The aim of this numerical experiment is to find the biaxial strain in the (100) plane at which the density of Fe2CoNi (Pmmm) reaches 8.508 g/cm³, within 0.020 g/cm³, using PBEsol calculations in VASP. Only the settings 0, +1, +2 and +3 % are admissible in the runs, which means that the search proceeds over these values alone.

At 0 %, the starting point of the search, the result is 8.839 g/cm³. As the current result is too high and stretching a crystal usually lowers its density, the search continues on the side this indicates, with +1 %. That run gives 8.726 g/cm³. From a straight line through the last two points, the target should lie at about +2.9 %. The closest setting that can be used is +3 %, which yields 8.506 g/cm³. The result therefore agrees with the target of 8.508 g/cm³ within the tolerance, and no further runs are needed.